Calculations with SCAN in VASP determine at which strain along [010] under uniaxial stress the minimum direct gap of BaTi2PbO6 (Amm2) reaches 2.70 eV, to within 0.01 eV. The accessible settings are limited to 0, +0.8, +1.6 and +2.4 %.

A first calculation at +0.8 % returns 2.77 eV.

This is too high, and a single run does not show which way to go. A second run at 0 % gives 2.71 eV.

This is within the tolerance, so the search ends.